For GaInO3 (R3c), we look for the strain along [0001] under uniaxial stress that brings the minimum direct gap to 1.74 eV, allowing a tolerance of 0.01 eV. Each run is a calculation with PBE+D3 in CP2K 2026.2. Before these calculations, the structures had been relaxed with a different method, PBEsol. It is worth stating the constraint explicitly: the only settings available for runs are 0, +1.5, +3 and +4.5 %.

The first calculation is done at 0 %. It gives 1.81 eV. With the first run at one end of the range and its value too high, there is only one direction left to search. +3 % comes next and yields 1.66 eV. If we draw a straight line through the last two points, it meets the target near +1.4 %. We take +1.5 %, the closest setting we have, and obtain 1.74 eV. This result is within the tolerance, so the search is finished.